## Selecting from crystals that contain germanium by minimum direct gap

The task is to find, among 8 crystals that contain germanium, a crystal with a minimum direct gap of 1.239 eV, within 0.050 eV. The minimum direct gap is computed for one candidate after another, using LDA in Quantum ESPRESSO. All crystal structures had been optimized with PBE+D3(BJ) before the calculations. The table below gives the known mean atomic mass of every candidate.

| candidate | structure | mean atomic mass (u) |
|---|---|---|
| SiGeN2 | R3m | 32.2 |
| MgGeO3 | P4mm | 29.0 |
| GeSnS4 | P2/m | 53.3 |
| LaYGeI2 | R3m | 110.8 |
| Ge2CO2 | I-4m2 | 37.9 |
| GeSiC2 | R3m | 31.2 |
| ZrHfGe2O8 | Pmm2 | 45.2 |
| SiGeN2F2 | Cmmm | 27.8 |

For crystals that contain germanium, earlier results link the mean atomic mass to the minimum direct gap. A higher mean atomic mass mostly comes with a smaller minimum direct gap. The search follows this trend.

The search begins with GeSnS4, which gives 0.859 eV. This is too low. So we choose a crystal with a lower mean atomic mass: SiGeN2, with 32.2 u. It gives 2.186 eV. From the last two points, a straight line predicts a mean atomic mass of roughly 47.3 u. The nearest remaining crystal is ZrHfGe2O8, with 45.2 u. It yields 0.995 eV. A linear estimate from the last two results suggests a mean atomic mass of about 42.5 u. Among those left, Ge2CO2 is nearest, at 37.9 u. Its result is 1.267 eV. We are done. The answer is Ge2CO2, with 1.267 eV. In total we made four runs.